### Adjustment of the volume per atom of ZrN (rock salt) by variation of the share of N replaced by As

Sought is the share of N replaced by As at which ZrN (rock salt) has a volume per atom of 20.49 Å³ (within 0.40 Å³). Calculations with r2SCAN in the unnamed plane-wave code are used for this. Only the settings 0, 25, 50, 75 and 100 % can be used for the runs.

The search is started at 0 %, where 12.06 Å³ results. Too low a value was returned by the first run, made at an extreme setting. This left settings on a single side, of which 50 % was taken next. It gave 16.49 Å³. From a straight line through the last two results, the target is expected near 95 %. The run is made at 100 % and gives 20.35 Å³. The result lies close enough to the target, and no further runs are needed. In total, three runs were made.